Among 11 films with (111) faces, I looked for one with an ionisation energy of 5.58 eV (within 0.10 eV), calculating the candidates one after another with PBEsol in Quantum ESPRESSO 7.5.

The candidates and their band gaps, as obtained in earlier calculations, are as follows:

```
candidate      crystal structure                               film  band gap (eV)
CaClF(111)                     –              8 Å, F at the surface           4.74
Mg2Sn(111)          antifluorite                              3.9 Å           0.37
Na3AgO2(111)                   –            13 Å, Ag at the surface           0.16
Ge4Cl(111)                     –  13 Å, H-capped, Cl at the surface           0.19
CdF2(111)               fluorite                             12.5 Å           3.07
Rb2SnBr6(111)              Fm-3m                              6.1 Å           1.68
PbF2(111)               fluorite                              6.8 Å           4.46
Na2PtH6(111)               Fm-3m                             12.5 Å           3.62
Cs2ZrI6(111)               Fm-3m                             13.3 Å           1.80
CaICl(111)                     –              8 Å, I at the surface           4.22
SrCl2(111)              fluorite                             16.0 Å           5.25
```

In earlier results for films with (111) faces, those with a larger band gap have mostly had a higher ionisation energy as well, and this guides the choice here.

Starting with Na2PtH6(111), the calculation gives 5.74 eV. That is too high, so the next candidate should have a band gap that is smaller: CdF2(111), with 3.07 eV. It gives 8.25 eV. For CdF2(111) the value went the wrong way despite the rule of thumb, which shows that the band gap alone does not decide the outcome. Even so, the search goes on. Being too high, this calls for a candidate with a band gap that is smaller. Na3AgO2(111), at 0.16 eV, gives 4.47 eV. Being too low, this calls for a candidate with a band gap that is larger. Cs2ZrI6(111), at 1.80 eV, gives 5.60 eV. Since this meets the target value 5.58 eV, the search is finished.